The goal is the biaxial strain in its plane at which Sb2Te3 (single layer) has a maximum zone-centre phonon frequency without LO shift of 183.24 cm⁻¹, to within 1.00 cm⁻¹. Each run uses PBEsol in GPAW 26.7.0. The choice of setting is limited to -3, -1.5, 0, +1.5 and +3 %.

The first setting tried is 0 %. It yields 177.77 cm⁻¹. This is too low. With a single run the direction is unknown, so we test -1.5 % and get 183.43 cm⁻¹. This is within the tolerance. The search ends. An interpolation between runs puts exactly 183.24 cm⁻¹ at about -1.45 %.